At which biaxial strain in the (001) plane does the density of GaIn3SbAs3 (Pmm2) come to 5.460 g/cm³, within 0.008 g/cm³? We settle this by calculations with r2SCAN in VASP. Calculations are available only at the following settings: -1, 0, +1 and +2 %.

The first run, at 0 %, gives 5.514 g/cm³.

With the result too high, we can rely on a simple physical fact: stretching a crystal usually lowers its density. The setting that this suggests next is +1 %, and it gives 5.461 g/cm³.

That is close enough to the target of 5.460 g/cm³, and the search stops.